# Finding a suitable substitution energy among magnesium-doped crystals that contain selenium

Which of 8 magnesium-doped crystals that contain selenium has a substitution energy of -1.55 eV, within 0.03 eV? To answer this, we calculate the substitution energy with MACE-MPA-0 in MACE, one candidate at a time.

For each candidate, the distance to the site's neighbours is known from earlier calculations:

```
candidate   crystal structure                             defect  mean distance to neighbours (Å)
Zn4SeS3                 P-43m         Mg-doped, cell of 32 atoms                            2.473
AlCuSiSe4                Ama2         Mg-doped, cell of 42 atoms                            2.548
BiSbSe3                     –  Mg-doped, sheet, cell of 20 atoms                            2.824
Zn2Cd4Se5S               P3m1         Mg-doped, cell of 36 atoms                            2.629
Bi3SbSe3               P2_1/m         Mg-doped, cell of 28 atoms                            2.878
GaInSeS                     –  Mg-doped, sheet, cell of 36 atoms                            2.521
Mn2ZnSe4             I4_1/amd         Mg-doped, cell of 28 atoms                            2.572
Cu3AsSe4                I-42m         Mg-doped, cell of 32 atoms                            2.579
```

For magnesium-doped crystals that contain selenium, a larger distance to the site's neighbours has mostly gone together with a lower substitution energy in earlier results. We use this to decide which candidate to try. The search starts with Mg-doped Cu3AsSe4, which gives -1.64 eV. Below the target: a smaller distance to the site's neighbours is needed, and Mg-doped AlCuSiSe4, at 2.548 Å, gives -1.54 eV. With this result the search ends: this crystal is the one that was looked for.